**Searching crystals that contain aluminium for a given band gap**

Which of these 12 crystals that contain aluminium reaches a band gap of 4.2 eV, within 0.2 eV? Candidates are calculated singly with r2SCAN+D4 in the unnamed plane-wave code. From earlier calculations, the candidates have the following values of mean nearest-neighbour distance.

```
candidate	structure	mean nearest-neighbour distance (Å)
Al2GaBiAs2	P3m1	2.49
AlInCd2O5	P6_3/mmc	2.04
AlAgSiS4	I-4	2.21
Al4BiSbAs2	R3m	2.52
AlGa3O6	R3	1.90
AlGa3As2P2	Cm	2.38
AlB2P3	P-6m2	2.01
Zn2AlAgS2O2	Fmm2	2.03
AlGaAsP	Cm	2.38
Al3GaAs2P2	P-1	2.36
Al2Ga2SiO8	C2/m	1.77
AlN	P6_3/mmc	1.90
```

Earlier results for crystals that contain aluminium show that a larger mean nearest-neighbour distance mostly goes with a smaller band gap. This guides the choice.

The first candidate is Al3GaAs2P2, with a band gap of 0.6 eV.

The result is below the target, so we move to a smaller mean nearest-neighbour distance and take AlGa3O6, at 1.90 Å. Result: 4.3 eV.

This is the one looked for. It agrees with 4.2 eV within the tolerance.